## Which share of Cd replaced by Ga gives NaCd3 (Fm-3m) the wanted lattice parameter a

We searched for the share of Cd replaced by Ga that gave NaCd3 (Fm-3m) a lattice parameter a of 6.887 Å, within 0.020 Å. The calculations used MACE-MPA-0 in MACE 0.3.16. The available settings were 0, 33.3, 66.7 and 100 %. No others could be used.

We started at 0 %. The result was 7.199 Å. The first run had used the setting at one end of the range. Its result was too high. Only settings on one side were left. The next was 66.7 %. It gave 7.024 Å. The last step went the right way but not far enough. The next run was at 100 %. It gave 6.888 Å. That fell within the tolerance. No further run was needed.